The task was to set the share of Mg replaced by Hg so that MgCdSeS (P3m1) had a lattice parameter c of 6.80 Å, within 0.01 Å. Calculations with PBEsol in VASP 6.6.1 answered it. The available settings were 0, 25, 50, 75 and 100 %. No others could be used.

We started at 100 %. The result was 6.92 Å. The first run had used the setting at one end of the range. Its result was too high. Only settings on one side were left. The next was 75 %. It gave 6.89 Å. From the last two runs, a straight line gave about 0 %. We took 0 %, the closest available. It gave 6.74 Å. A straight line through the last two runs reached the target at about 30 %. The nearest available setting was 25 %. It gave 6.80 Å. The target was 6.80 Å, and this result fell within the tolerance. The search ended.

The runs were as follows, in order.

| share replaced (%) | c (Å) |
|---|---|
| 100 | 6.92 |
| 75 | 6.89 |
| 0 | 6.74 |
| 25 | 6.80 |